Which of 12 crystals that contain indium has a Debye temperature of 235.8 K, within 10.0 K? To answer this, we calculate the Debye temperature of one candidate after another with PET-OMat-S in UPET.

The mean atomic mass of each candidate is already known and is listed below.

| candidate | structure | mean atomic mass (u) |
|---|---|---|
| In4CuAu | P4/mmm | 119.97 |
| Y3Al2InN6 | P31m | 43.30 |
| AlGaIn2As4 | Pmm2 | 78.25 |
| In4SbAsP2 | I-42m | 89.74 |
| AlIn2P3 | I-4m2 | 58.26 |
| LiCe2ZnIn2 | P-6m2 | 97.03 |
| InB3P4 | P-4m2 | 33.89 |
| Y2Sc2AlInN6 | Cm | 41.13 |
| Ga4InN5 | Immm | 46.37 |
| AlGaIn4P6 | Pm | 61.82 |
| AlGaIn4N6 | Cm | 53.34 |
| AlIn4N5 | C2/m | 55.63 |

For crystals that contain indium, earlier results indicate that the Debye temperature is mostly lower where the mean atomic mass is higher. The choice of candidate is guided accordingly.

The first calculation, for Y2Sc2AlInN6, yields a Debye temperature of 619.5 K. The value lies above the target, which points to a crystal with a higher mean atomic mass. For In4CuAu, with 119.97 u, the result is 189.3 K. The value lies below the target, which points to a crystal with a lower mean atomic mass. For LiCe2ZnIn2, with 97.03 u, the result is 237.6 K. This crystal is therefore the one sought, and the search ends here.